# Finding the strain along [010] under uniaxial stress that gives ScNbN2O (Cmmm) a chosen mean nearest-neighbour distance

Let me now determine at which strain along [010] under uniaxial stress the mean nearest-neighbour distance of ScNbN2O (Cmmm) equals 1.966 Å to within 0.001 Å. I calculate it with PBE, running VASP 6.6.1. I can only run the calculation at -1, 0, +1 and +2 %, so I will restrict the search to these settings.

My first calculation is at 0 %. It gives 1.957 Å. The current result is too low. I use the fact that stretching a crystal usually moves its atoms apart, so +1 % is the natural next step. It gives 1.962 Å. If the value changed linearly, the target would be reached at about +1.8 %. The closest available setting is +2 %. It gives 1.966 Å. That is within the tolerance, so I stop here.